# Search for a specified bulk modulus among crystals that contain tellurium

The task is to identify which of 10 crystals that contain tellurium has a bulk modulus of 49 GPa, within 1 GPa. The bulk modulus is calculated for one candidate at a time with PBEsol in VASP. The candidates and their volume per atom, as obtained in earlier calculations, are listed in the table below.

```
candidate    structure  volume per atom (Å³)
Cd6Te5S           P31m                 32.46
BeHg3Te4         P-43m                 30.98
InTe              Immm                 29.04
MgCd3Te2SeS       Pmm2                 29.67
TlCuTe2          I-42d                 30.63
BaTe         rock salt                 42.30
Hg4TeSeS2         P3m1                 28.57
Cs2TeICl5         I4mm                 34.12
PbTe           WC type                 33.71
Mg3CdTe2SeS       Pmm2                 28.85
```

Among crystals that contain tellurium, a larger volume per atom has in earlier results mostly gone with a lower bulk modulus. The choice of candidates is guided accordingly.

For MgCd3Te2SeS, the first candidate, the calculated bulk modulus is 46 GPa. Since the result falls short of the target, the next candidate should have a smaller volume per atom. This is Hg4TeSeS2 (28.57 Å³), which gives 51 GPa. Drawing a straight line through the two most recent results gives a volume per atom of roughly 29.01 Å³. Among those left, InTe (29.04 Å³) is nearest and yields 49 GPa. This is the crystal that was sought, and the search ends.